The question is which of 10 films that contain silicon has an ionisation energy of 4.756 eV, within 0.090 eV. Candidates were calculated one after another with LDA using GPAW 26.7.0. The candidates are listed below together with their mean nearest-neighbour distance, as determined in earlier calculations.

```
candidate       crystal structure   film  mean nearest-neighbour distance (Å)
SiO2(110)                     I-4  6.2 Å                               1.5835
Si3Ge2C(11-20)               P3m1  3.6 Å                               2.0661
SiGeN2O(010)                   Cc  5.6 Å                               1.6728
Ge2SiN4(010)               P2_1/m  7.5 Å                               1.7377
SiGe2C(11-20)                 R3m  3.5 Å                               1.9781
Si2Ge2SnC(100)               Imm2  3.8 Å                               2.0268
LiZrSiP(100)               P4/nmm  3.5 Å                               2.3861
Si2GeN4(010)               P2_1/m  5.9 Å                               1.6865
MgSiO3(001)                  Pnma  7.1 Å                               1.8005
Si2GeC(11-20)                P3m1  6.8 Å                               2.0302
```

For films that contain silicon, earlier results indicate that the ionisation energy is mostly lower where the mean nearest-neighbour distance is larger. This was taken into account when the candidates were chosen. First, SiGeN2O(010) was calculated, yielding an ionisation energy of 6.605 eV. This result is too high, so a candidate with a larger mean nearest-neighbour distance was taken next: Si2GeC(11-20), with a mean nearest-neighbour distance of 2.0302 Å. It gave 4.792 eV. With this, the sought crystal was found after two runs in total.